## A search for a wanted band gap among crystals of four elements

There are 12 crystals of four elements to choose from. The aim is a band gap of 1.4 eV, within 0.1 eV. Candidates are calculated one after the other with PW91 in ABINIT. All structures had already been relaxed with PBEsol. This is a different method from the one used for the values. We know the mean atomic mass of each candidate in advance. The table shows these values.

\begin{tabular}{lr}
\hline
candidate & mean atomic mass (u) \\
\hline
BaSr2Sn3O9 (P4/mmm) & 54.2 \\
Na3AuH4O4 (Cm) & 27.8 \\
AlGa2InSb4 (P3m1) & 96.0 \\
Si2Ge2PbC (P3m1) & 70.1 \\
Mg2ZnCdS4 (P3m1) & 44.3 \\
Li2Ta3MnO8 (R3m) & 52.8 \\
Ta2NbSiC2 (I4mm) & 84.5 \\
KLiTa2O6 (R3) & 50.4 \\
Al3In2As2P3 (R3m) & 55.3 \\
Cs2CdPbCl6 (P4/mmm) & 79.8 \\
ZrTiCd2O6 (R3) & 46.0 \\
Ga3AsPN (P2\_1) & 54.8 \\
\hline
\end{tabular}

Among crystals of four elements, a higher mean atomic mass mostly goes with a smaller band gap. Earlier results show this. We use it to choose the next candidate. First, Ta2NbSiC2 is calculated. Its band gap is 0.0 eV. This is below the target. A lower mean atomic mass should help. Al3In2As2P3 has a mean atomic mass of 55.3 u, and its result is 1.4 eV. This is within the tolerance of the target. This crystal is the one we were looking for.